Crystals that contain carbon screened for a given effective electron mass

Calculations with r2SCAN+D3(BJ) in GPAW 26.7.0 were made, one candidate at a time, to find which of 14 crystals that contain carbon had an effective electron mass of 1.641 mₑ within 0.060 mₑ. The candidates, with their band gap from earlier calculations, were as follows.

| candidate | structure | band gap (eV) |
|---|---|---|
| GeSiC2 | P-6m2 | 1.794 |
| AgCNO | P2_1/m | 3.372 |
| Mg3BeC2 | Pn-3m | 1.071 |
| Li4AlGa3C4 | P-43m | 1.453 |
| MgBe7C4 | P-43m | 1.329 |
| Ge2CO2 | I-4m2 | 1.985 |
| MgBeC | half-Heusler | 1.286 |
| Li4Al3GaC4 | P-43m | 1.391 |
| HC | Pbca | 4.656 |
| Be2C | antifluorite | 1.521 |
| H2C7S6 | P-1 | 1.188 |
| Ga2CS | R3m | 1.185 |
| ZnH6C2 | P2_1/c | 4.728 |
| SnH9C3Cl | P2_1/m | 5.214 |

Earlier results for crystals that contain carbon showed that those with a larger band gap mostly had a larger effective electron mass. This guided the choice of candidates.

1. MgBeC came first and gave an effective electron mass of 0.286 mₑ.
2. The result was too low. Next came HC, with a larger band gap of 4.656 eV, which gave 1.679 mₑ.

That result was within the tolerance, and the search among the crystals ended with this one.